For SrCu2O3 (Cmmm), the pressure is sought at which the lattice parameter b equals 11.363 Å to within 0.003 Å. The runs use LDA in SIESTA. Calculations can be done at 0, 1.5, 3 and 4.5 GPa and at no other setting.

The first value, obtained at 0 GPa, is 11.370 Å. It is known that pressure usually shortens the lattice parameters. With the current value too high, the search continues at 1.5 GPa, which yields 11.353 Å. No available setting meets the target. The target of 11.363 Å falls between the results of the neighbours 0 GPa and 1.5 GPa, neither of which is close enough, and the nearer one is 0 GPa at 11.370 Å. Linear interpolation places the target at about 0.6 GPa.